For YScAl2N4 (P2/m) we ask which biaxial strain in the (001) plane gives a maximum zone-centre phonon frequency without LO shift of 730.9 cm⁻¹ within 0.7 cm⁻¹. The answer comes from a series of SevenNet-0 calculations carried out in SevenNet. Keep in mind that runs are possible only at -1.5, -1, -0.5 and 0 %.

Our first calculation is at 0 %. It gives 725.4 cm⁻¹. With the first run at one end of the range giving too low a value, the search can only continue toward the other end. The next step is -1 %, which yields 735.4 cm⁻¹. Fitting a straight line through the last two results gives about -0.55 %. The next run is at -0.5 %, as close as we can get, and it gives 730.5 cm⁻¹. That is within the tolerance, and the search ends here.

Here are the runs from this section once more, in the order in which they were done.

```
strain (%)  max. phonon at Γ, no LO shift (cm⁻¹)
0                                          725.4
-1                                         735.4
-0.5                                       730.5
```